Setting pressure so that GaInAsP (Pmm2) has the wanted lattice parameter c

Question: at which pressure does the lattice parameter c of GaInAsP (Pmm2) reach 5.781 Å, within 0.003 Å? Answered with PBEsol calculations in VASP 6.6.1. Calculations can be done at 0, 0.5, 1 and 2 GPa only.

At 0 GPa the calculation gives 5.796 Å. So far the result is too high. Because pressure usually shortens the lattice parameters, the search moves to 0.5 GPa. The result there is 5.783 Å. This meets the target within the tolerance, and no further runs are needed.